Target: an electron affinity of 2.347 eV, within 0.080 eV. Candidates: 8 films with (10-10) faces. Method: SCAN in VASP 6.6.1, one candidate per run. The geometries had been relaxed with PBEsol before the present calculations.

Earlier calculations give the band gap of each candidate:

| candidate | crystal structure | film | band gap (eV) |
|---|---|---|---|
| Mg2ZnO3(10-10) | P-3m1 | 10.4 Å | 0.323 |
| BN(10-10) | – | 9 Å, B at the surface | 4.229 |
| Al6SeC3S2(10-10) | – | 10 Å, Al at the surface | 1.857 |
| CdPbS2(10-10) | R-3m | 4.6 Å | 1.562 |
| HgS(10-10) | P3_221 | 11.9 Å | 1.805 |
| BP(10-10) | wurtzite | 11.0 Å | 0.764 |
| AlN(10-10) | wurtzite | 5.4 Å | 3.017 |
| ScAl5SeC3S2(10-10) | – | 10 Å, Sc at the surface | 1.806 |

Previous results on films with (10-10) faces indicate that the electron affinity is mostly smaller when the band gap is larger. This trend directs the search.

The search starts with Mg2ZnO3(10-10), which gives 3.718 eV. Too high. A crystal with a larger band gap is chosen, Al6SeC3S2(10-10) (1.857 eV), and gives 3.073 eV. Since the value is above the target, the search moves to a larger band gap. AlN(10-10), at 3.017 eV, yields 2.915 eV. The value is too high. The candidate BN(10-10) has a larger band gap, 4.229 eV, and its result is 2.367 eV. This matches 2.347 eV within the tolerance. The search ends here.